**Tuning the longitudinal speed of sound of MoP (WC type) by varying the share of P replaced by C**

For MoP (WC type), a longitudinal speed of sound of 9.0 km/s is wanted, with a tolerance of 0.1 km/s. The share of P replaced by C is changed from run to run, and the longitudinal speed of sound is calculated each time with PBEsol in VASP. Runs are restricted to a fixed set of settings, namely 0, 33.3, 66.7 and 100 %.

The search is started at 0 %, where 7.6 km/s is obtained.

The first run was made at an end of the range, and the value obtained was too low. Only the settings on one side therefore remain, so 66.7 % is tried next. It gives 8.2 km/s.

Since the last step was in the right direction but too short, the next run is made at 100 %, further along. It gives 9.0 km/s.

The required accuracy has been reached, and the search is finished with three runs.

The runs are collected in the following table in the order in which they were carried out.

\begin{tabular}{lr}
\hline
share replaced (\%) & longitudinal speed of sound (km/s) \\
\hline
0 & 7.6 \\
66.7 & 8.2 \\
100 & 9.0 \\
\hline
\end{tabular}